Using LDA in FLEUR, the effective electron mass of 8 crystals that contain tellurium is calculated one candidate at a time until one lies within 0.020 mₑ of 0.479 mₑ. The structures used here had been relaxed with rev-vdW-DF2 in a previous step.

The table below lists the minimum direct gap of each candidate from earlier calculations.

```
candidate   structure  minimum direct gap (eV)
Ge2BiSbTe5       P3m1                     0.38
GeBiSbTe4         R3m                     0.33
GeBi3SbTe7       P3m1                     0.31
MoTe2        P6_3/mmc                     1.01
MoTeSe         P6_3mc                     1.23
Sn4TeSeS2          Pm                     0.74
Sc2Ge2Te5       P-3m1                     0.80
Y2Ge2Te5        P-3m1                     0.88
```

Since earlier results for crystals that contain tellurium mostly pair a larger minimum direct gap with a larger effective electron mass, the candidates are chosen accordingly.

We start with Ge2BiSbTe5, which gives 0.123 mₑ.

Being below the target, this calls for a larger minimum direct gap. MoTe2, at 1.01 eV, gives 0.484 mₑ.

This crystal meets the target of 0.479 mₑ within the tolerance, and the search stops.